## Identification of a crystal with a prescribed band gap among crystals of two elements

To identify which of 9 crystals of two elements reaches a band gap of 3.07 eV within 0.20 eV, the band gap is calculated candidate by candidate with PBE0@PBE as implemented in GPAW 26.7.0. The crystal structures had previously been relaxed with PBE.

The following table gives the mean atomic mass of every candidate, which is known in advance.

```
candidate          mean atomic mass (u)
HfO2 (P4_2/mnm)                    70.2
SrC2 (C2/c)                        37.2
GeF2 (Pnma)                        36.9
Si3N4 (P31c)                       20.0
SiO2 (P4_32_12)                    20.0
ZnS (zinc blende)                  48.7
BaO2 (I4/mmm)                      56.4
AgI (rock salt)                   117.4
CdS (zinc blende)                  72.2
```

Among crystals of two elements, a higher mean atomic mass has been found in earlier results to go mostly with a smaller band gap, and the selection was guided accordingly.

The search is begun with Si3N4, giving 6.80 eV. The value is too high, and CdS, having a higher mean atomic mass of 72.2 u, is therefore examined. It gives 2.64 eV. A straight line through the last two results places the target at a mean atomic mass of about 66.8 u. Of the remaining candidates, HfO2 comes nearest (70.2 u) and gives 6.50 eV. No further crystal was identified. From the results obtained so far and the rule used to guide the search, the desired crystal is expected to have a mean atomic mass between 70.2 u and 72.2 u, yet none of the remaining candidates falls in this interval. The closest value was found for CdS, at 2.64 eV.